Goal: a volume per atom of 12.51 Å³, to within 0.20 Å³. The candidates are 9 crystals of space group P6_3/mmc. PBE+U calculations in VASP 6.6.1 are run for one at a time. Known beforehand is the mean atomic mass of each candidate:

| candidate | mean atomic mass (u) |
|---|---|
| K3NiSi2O7 | 26.5 |
| Zn2InFeO5 | 42.4 |
| EuZnGe | 96.7 |
| Gd3GaNi2Pd6 | 108.1 |
| Cs2KCo3F9 | 43.5 |
| Rb3MgNi2F9 | 37.9 |
| EuMg2Cu9 | 64.4 |
| Ba3VCr2O9 | 47.4 |
| EuGaRh2 | 106.9 |

We can use a trend here. Earlier results for crystals of space group P6_3/mmc show that the volume per atom is mostly larger where the mean atomic mass is higher. This points to the next candidate. First up: EuMg2Cu9, with a volume per atom of 15.27 Å³. That is too high. So a crystal with a lower mean atomic mass comes next: Zn2InFeO5, whose mean atomic mass is 42.4 u. It gives 12.45 Å³. This is within the tolerance. It is the crystal we were looking for.